Determination of the share of S replaced by P at which Cu2S (P4_32_12) attains a specified lattice parameter c

Calculations with PET-MAD-S 1.6, carried out in UPET 0.3.1, were used to determine the share of S replaced by P at which the lattice parameter c of Cu2S (P4_32_12) equals 10.6170 Å within 0.0010 Å. Results exist for the settings 0, 6.25, 12.5 and 25 % only. Intermediate settings were not computed.

The first run, at 25 %, gives 10.7922 Å. The search began at the end of the range of settings. That result exceeded the target, which leaves settings in only one direction. Accordingly, 12.5 % followed, with a result of 10.6203 Å.

The previous step approached the target without reaching it. A run further on, at 0 %, yields 10.6144 Å. A straight line through the last two runs reaches the target at about 5.5 %. The nearest available setting is 6.25 %, which gives 10.6169 Å. The result is close enough to 10.6170 Å, so no further runs are needed. The search took four runs.